Selecting among films that contain arsenic by minimum direct gap

Target: a minimum direct gap of 0.33 eV, within 0.04 eV. Candidates: 15 films that contain arsenic. Method: PBEsol in Quantum ESPRESSO, one crystal per run.

For each candidate we already have the mean nearest-neighbour distance from previous calculations, as listed here:

```
candidate           crystal structure                     film  mean nearest-neighbour distance (Å)
Al3SbAs2(010)                    Imm2                   18.6 Å                                 2.49
Ga2InAs3(110)                  Cmc2_1                   12.0 Å                                 2.46
AlGa3As2P2(010)                    Cm                    9.8 Å                                 2.37
SrAs2O6(11-20)                  P-31m                    7.4 Å                                 1.87
AlIn2As3(11-20)                  P3m1                    8.4 Å                                 2.53
Sr3As4(010)                      Fdd2                   13.3 Å                                 2.76
Al2B3As5(11-20)                   R3m                    3.6 Å                                 2.07
In3As2P(11-20)                   P3m1                    4.3 Å                                 2.54
BaCa2As2(100)                  Cmc2_1                    6.9 Å                                 2.93
GaIn4SbAs4(11-20)                 R3m                    8.6 Å                                 2.59
GaIn4AsP4(010)                     Cm                    4.1 Å                                 2.43
Al2In2BAs5(010)                    Cm                    4.0 Å                                 2.29
Al3In2As3P2(11-20)                R3m                    8.1 Å                                 2.42
GaTlAsP(11-20)                   P3m1                    6.1 Å                                 2.44
AlAs(110)                           –  14 Å, As at the surface                                 2.44
```

In earlier results for films that contain arsenic, candidates with a larger mean nearest-neighbour distance mostly showed a smaller minimum direct gap. That trend guides the selection here. We start with Sr3As4(010). It gives 0.70 eV. To bring the value down toward the target, we try a larger mean nearest-neighbour distance. BaCa2As2(100), at 2.93 Å, gives 0.31 eV. That meets the requirement, and this crystal is the one the search was after. The search took two runs.